Here is the question. At which share of Se replaced by S does the volume per atom of HgSe (zinc blende) reach 27.23 Å³, within 0.20 Å³? We answer it with LDA calculations in VASP. Nothing between the listed points is computed. The available settings are 0, 25, 50, 75 and 100 %.

The first run is at 75 %. It gives 25.65 Å³. The value is below the target. We do not yet know the direction, so the next run is at 100 %. That gives 24.85 Å³. The last two runs define a straight line. That line reaches the target around 26 %. So we go to 25 %, which gives 27.31 Å³. This is close enough to 27.23 Å³. We are done, after three runs.

All the runs are collected in the table that follows. The order is the order in which they were made.

```
share replaced (%)	volume per atom (Å³)
75	25.65
100	24.85
25	27.31
```